The pressure at which the lattice parameter a of Nb3VN4 (R-3m) reaches 3.04 Å, within 0.01 Å, is determined from r2SCAN calculations performed with VASP. No settings other than 0, 4, 8 and 16 GPa were available for the calculations.

An initial run at 0 GPa yields 3.07 Å. The value obtained so far was too high. Since pressure usually shortens the lattice parameters, the search was moved to 4 GPa, where 3.06 Å was obtained. The direction is confirmed but the distance is too short, so the next run is placed at 16 GPa. It results in 3.02 Å. Linear estimation based on the last two runs gives a setting of about 10.0 GPa. The run at 8 GPa, the closest available, results in 3.04 Å. The tolerance is therefore satisfied, and the search was completed after four runs.